At which pressure does the minimum direct gap of Sr2NbInO6 (Fm-3m) come to 3.70 eV, within 0.01 eV? The question is addressed by calculations with LDA, carried out in GPAW 26.7.0. The crystal structures were relaxed beforehand with PBE. Because the runs were restricted to 0, 1.5, 3 and 4.5 GPa, intermediate settings are not considered here.

The first run, at 0 GPa, gives 3.61 eV. Because the opening run at the extreme end of the range already produced a value below the target, the search could move in one direction only. At 3 GPa the result was 3.67 eV. A straight line through the last two runs reaches the target at about 4.5 GPa. The nearest available setting is 4.5 GPa, which gives 3.70 eV. In total three runs were needed, as this result falls within the tolerance.